The task is to find a crystal with a density of 4.72 g/cm³ among 12 crystals of space group P6_3/mmc. A result within 0.60 g/cm³ counts. We run PBEsol in VASP, one candidate at a time. Each candidate's mean atomic mass is known in advance. The table gives it:

```
candidate  mean atomic mass (u)
ZnO                        40.7
Sc2In                      68.2
Au                        197.0
Ta2Bi                     190.3
Pt2B                      133.7
KF                         29.0
Hf2S                      129.7
BaH2                       46.4
N                          14.0
NaF                        21.0
LiF                        13.0
Tl                        204.4
```

In earlier results for crystals of space group P6_3/mmc, mean atomic mass and density mostly rise together. So we pick candidates by their mean atomic mass.

1. Candidate one is N, with a result of 0.87 g/cm³.
2. Since the value is too low, a crystal with a higher mean atomic mass is chosen next. This is BaH2, with 46.4 u, and it gives 4.69 g/cm³.

That is our crystal. In total we made two runs.